We want the biaxial strain in the (001) plane at which Si3GeSn2N8 (Pm) has a density of 4.709 g/cm³, to within 0.006 g/cm³. The runs below use PET-OMAD-S in UPET. Keep in mind that the calculations are available at -0.5, 0, +0.5 and +1 % and at no other settings.

A first calculation at 0 % returns 4.756 g/cm³.

The current value is too high, and stretching a crystal usually lowers its density. This points to +1 % as the next setting. The run gives 4.696 g/cm³.

The runs at 0 % and +1 % fall on either side of the target. The next run, at +0.5 % between them, yields 4.726 g/cm³.

Between the neighbouring settings +0.5 % and +1 % the result passes through the target of 4.709 g/cm³, but neither setting lands inside the tolerance. The best available is +1 %, giving 4.696 g/cm³. A straight-line estimate places the crossing near +0.78 %.